The target is a maximum zone-centre phonon frequency without LO shift of 782.17 cm⁻¹, with a tolerance of 20.00 cm⁻¹, and the candidates are 9 crystals that contain tin. Their maximum zone-centre phonon frequency without LO shift is calculated one by one with MACE-MPA-0 in MACE 0.3.16.

For all candidates the mean atomic mass is available in advance, as shown below.

```
candidate   structure  mean atomic mass (u)
NaLaSn2O6       I-42m                 49.53
Li4CdAu2Sn        R3m                 81.60
Ni6Sn2BiSb       Pmm2                 92.03
BaHf2SnO6        Pmm2                 70.90
CaLa2SnO6      P2_1/c                 53.26
Cu3Ag3Sn2        Pmm2                 93.96
HfSi2SnO8        Immm                 40.11
CoAgSn2        Pmn2_1                101.06
GeSnS2O2         Cmmm                 47.91
```

Earlier results for crystals that contain tin indicate that a higher mean atomic mass mostly goes together with a lower maximum zone-centre phonon frequency without LO shift. The choice of candidates was based on this.

1. As a starting point, Cu3Ag3Sn2 is calculated, giving a maximum zone-centre phonon frequency without LO shift of 165.41 cm⁻¹.
2. This is too low, so a crystal with a lower mean atomic mass is tried next: HfSi2SnO8, whose mean atomic mass is 40.11 u. It gives 844.93 cm⁻¹.
3. By a linear estimate from the last two runs, the target lies at a mean atomic mass of about 45.08 u. The calculation for the nearest remaining candidate, GeSnS2O2 with 47.91 u, gives 529.11 cm⁻¹.

At this point the search comes to an end without a match. Taken together, the results so far and the rule that guided the search place the wanted crystal at a mean atomic mass between 40.11 u and 47.91 u, yet none of the candidates not yet tried falls in that interval. The closest result was that of HfSi2SnO8, at 844.93 cm⁻¹.